## Finding the pressure that gives SiGeO4 (P2_1) a desired lattice parameter a

Suppose we need the lattice parameter a of SiGeO4 (P2_1) to be 4.9593 Å, within 0.0300 Å. Calculations with r2SCAN in VASP 6.6.1 tell us which pressure achieves this. Calculations are available only at the following settings: 0, 2, 4 and 8 GPa.

We begin at 2 GPa and obtain 4.7761 Å.

The value so far is too low. Since pressure usually shortens the lattice parameters, the next setting to try is 0 GPa, which gives 4.9511 Å.

With that, the target is met within the tolerance, and the search ends.